# Search among crystals that contain selenium for a set maximum zone-centre phonon frequency without LO shift

Which of these 15 crystals that contain selenium has a maximum zone-centre phonon frequency without LO shift of 289 cm⁻¹, within 10 cm⁻¹? We calculate the maximum zone-centre phonon frequency without LO shift one candidate at a time, using PBEsol in VASP. For every candidate, the mean atomic mass is known in advance. It is given below.

```
candidate           mean atomic mass (u)
CaCu2SnSe3S (Cm)                   69.36
LaAlSe3 (I-4m2)                    80.56
Mg3Te2Se (P-3m1)                   67.85
Na2LiCuSe2 (P-6m2)                 45.73
Ca3SeC (Pm-3m)                     42.24
Cd2Hg2SeS3 (P3m1)                 100.14
TiSe (NiAs type)                   63.42
Na2Zn2SeC (P4mm)                   44.62
GaInTeSe (Fmmm)                    97.78
Co2SeS (P-6m2)                     57.22
Pb4TeSeS2 (C2/m)                  137.44
SnPb2SeS2 (I4/mmm)                112.70
NaYSe2 (R-3m)                      67.46
Ba2CdSe2F2 (P-4m2)                 83.29
Ag2HgSnSe4 (I-42m)                106.37
```

Guide for the choice: among crystals that contain selenium, a higher mean atomic mass has mostly come with a lower maximum zone-centre phonon frequency without LO shift in earlier results.

CaCu2SnSe3S is calculated first and gives 322 cm⁻¹.

Too high, so we look for a higher mean atomic mass. LaAlSe3 has 80.56 u. It gives 358 cm⁻¹.

LaAlSe3 breaks the rule of thumb. Its result is further from the target, so the mean atomic mass alone is not enough. The search continues. Being too high, the result leads to Cd2Hg2SeS3, a candidate with a higher mean atomic mass of 100.14 u. Its calculation gives 286 cm⁻¹.

This is the crystal that was looked for. The search ends after three runs.